I wanted to find out which of 14 crystals that contain aluminium had an elastic constant C12 of 160.23 GPa, within 6.00 GPa. The candidates were calculated one at a time with PBE in VASP.

From earlier calculations, the formation energy of every candidate was already known. These values are listed below.

```
candidate           formation energy (eV/atom)
ScAlAs2 (P3m1)                          −0.625
AlGa2As2P (I-4m2)                       −0.410
AlGaIn2As4 (P-42m)                      −0.309
BaHfAl2O6 (P4/mmm)                      −2.859
Al5SbAs3P (R3m)                         −0.412
Al3GaP4 (P-43m)                         −0.576
Ga3AlAs4 (P-4m2)                        −0.379
Al2CoIr (Heusler)                       −0.785
Al3BiO6 (R3)                            −2.428
Al2CoRu (Heusler)                       −0.639
ZnAlInSe4 (I-4)                         −0.714
ScAl3N4 (Pm-3m)                         −1.242
Sc2AlN3 (I-4m2)                         −1.462
Al3BiSb2 (I-4m2)                        −0.080
```

Among crystals that contain aluminium, a higher formation energy had mostly come with a lower elastic constant C12 in earlier results, so this trend was followed when picking candidates. For the first candidate, Al3BiO6, the elastic constant C12 was 138.07 GPa. Because the result was too low, the search turned to a lower formation energy. BaHfAl2O6, with a formation energy of −2.859 eV/atom, gave 166.20 GPa. This crystal was therefore the one sought, found after two runs.